A hunt through crystals of space group P-4m2 that contain germanium for a given Debye temperature

Among 13 crystals of space group P-4m2 that contain germanium, we search for one with a Debye temperature of 383.59 K, within 30.00 K, calculating each candidate in turn with PBE in VASP 6.6.1. The table below shows the mean nearest-neighbour distance of every candidate, taken from earlier calculations.

```
candidate,mean nearest-neighbour distance (Å)
GeC3,1.7288
Ge3Sn,2.5660
SiGe3,2.4457
Si7Ge,2.3762
Si3Ge,2.3857
Ge3C,2.1890
ZnGeAs2,2.4689
SiGe2Sn,2.5146
NbGe2Sn,2.5932
SiGeC6,1.7113
GeSiC2,1.9267
Ge2SnPb,2.7261
Si2GeSn,2.4972
```

Earlier data on crystals of space group P-4m2 that contain germanium suggest that the mean nearest-neighbour distance and the Debye temperature move apart: a larger mean nearest-neighbour distance mostly comes with a lower Debye temperature. The choice of candidates follows this.

The first candidate is Si3Ge, and its Debye temperature comes out at 522.62 K.

Too high. We turn to SiGe2Sn, whose mean nearest-neighbour distance is larger at 2.5146 Å, and obtain 318.11 K.

A linear estimate from the last two results points to a mean nearest-neighbour distance near 2.4733 Å. The closest candidate left is ZnGeAs2, at 2.4689 Å, which yields 296.19 K.

The result for ZnGeAs2 moves away from the target, against the rule of thumb, so the mean nearest-neighbour distance is not all that counts. The search continues. To raise the value, we try SiGe3, with a mean nearest-neighbour distance of 2.4457 Å, which is smaller. It returns 393.59 K.

With that, the search finds its crystal and ends.